# Adjusting biaxial strain in the (0001) plane to obtain a given mean nearest-neighbour distance for Zn3Te2Se (P3m1)

For Zn3Te2Se (P3m1), we seek the biaxial strain in the (0001) plane that brings the mean nearest-neighbour distance to 2.5768 Å, allowing a deviation of 0.0020 Å. The values come from VASP calculations with r2SCAN. Calculations are available at -2, -1, 0, +1 and +2 % and at no other settings.

We begin at 0 %, where the calculation yields 2.5563 Å. With the current result too low, the next step follows from the fact that stretching a crystal usually moves its atoms apart. That step is +2 %, and its value is 2.5770 Å. Here the result agrees with the target of 2.5768 Å to within the tolerance, and the search closes after two runs. If the runs are interpolated, the setting for exactly 2.5768 Å comes out at about +1.98 %.